### Strain along [100] under uniaxial stress needed for a target volume per atom in V2Zn2O7 (C2/m)

At which strain along [100] under uniaxial stress does the volume per atom of V2Zn2O7 (C2/m) reach 12.431 Å³, within 0.005 Å³? Calculations with MACE-MPA-0+D3(BJ) in MACE answer this. Values are available at -3.6, -2.4, -1.2 and 0 %. Other settings have no entries.

We start at 0 %. This gives 12.472 Å³.

The last value was too high. It is known that stretching a crystal usually gives it more volume. The next run therefore uses -2.4 %, and the result is 12.393 Å³.

By a straight line through the last two points, the target lies at about -1.2 %. Nearest setting: -1.2 %. Result: 12.428 Å³.

That is within the tolerance. In total the search took three runs.